For MoTeS (single layer), the biaxial strain in its plane required for a minimum direct gap of 1.578 eV within 0.020 eV is located by successive PBE runs in GPAW 26.7.0. Calculations are available only at the following settings: -2, -1, 0, +1 and +2 %.

At -1 %, the initial calculation yields 1.497 eV. The value falls short of the target, and the direction of change is not yet known. A run at 0 % gives 1.398 eV.

A straight line through the last two runs reaches the target at about -1.8 %. The nearest available setting, -2 %, gives 1.577 eV. This meets the target of 1.578 eV within tolerance, and the search stops.